### Screening crystals that contain magnesium for a target minimum direct gap

The aim is to find, among 9 crystals that contain magnesium, one with a minimum direct gap of 4.7 eV, within 0.1 eV. We calculate the minimum direct gap for one candidate at a time with PBE+D3 in GPAW 26.7.0. Earlier calculations give the formation energy of each candidate, listed below.

```
candidate  structure  formation energy (eV/atom)
MgZnPI          P3m1                      -0.508
MgO        rock salt                      -2.786
Mg3ZnS4       P4/mmm                      -1.319
MgGeN2           R3m                      -0.439
MgSiN2           R3m                      -0.883
Mg3ZnSe4      P4/mmm                      -1.088
Mg3ZnO4       P4/mmm                      -2.421
MgZnAsI         P3m1                      -0.466
MgCd2Te3        P3m1                      -0.566
```

In earlier results for crystals that contain magnesium, the ones with a higher formation energy have mostly had a smaller minimum direct gap. We use this to pick the next candidate.

The search begins with Mg3ZnS4, at 1.7 eV. The result is below the target, so the next candidate should have a lower formation energy. MgO, with -2.786 eV/atom, comes out at 4.7 eV. That fits, so the search stops with this crystal.